Identifying a crystal with a specified band gap among crystals that contain oxygen

The question is which of 11 crystals that contain oxygen has a band gap within 0.20 eV of 4.20 eV. r2SCAN-L calculations in VASP 6.6.1 are done for one candidate at a time.

The following table gives the known mean atomic mass of every candidate.

```
candidate          mean atomic mass (u)
Ge3Se4O2 (P1)                      62.9
LaWO4 (Cmmm)                       64.5
In2Ge2O7 (C2/m)                    44.3
MgO (rock salt)                    20.2
CaZnO2 (P-4m2)                     34.4
Si3GeO8 (Cmmm)                     23.7
SrSnO3 (R-3c)                      50.9
Mg2GeSnO6 (C2/m)                   33.6
TiSi3O8 (Cmmm)                     21.7
GeO2 (P3_121)                      34.9
SrLaZr2O6 (I-42m)                  50.5
```

Earlier results for crystals that contain oxygen show that those with a higher mean atomic mass mostly have a smaller band gap. This was used to guide the choice.

Starting with CaZnO2, the calculated band gap is 1.39 eV. The value is under the target. Next is MgO, whose mean atomic mass is lower, at 20.2 u. The result is 5.37 eV. A straight line through the last two results puts the target at a mean atomic mass of about 24.4 u. Of the candidates left, Si3GeO8 comes nearest, with 23.7 u, and it gives 4.25 eV. The result matches the target of 4.20 eV, so this is the crystal sought. The search took three runs.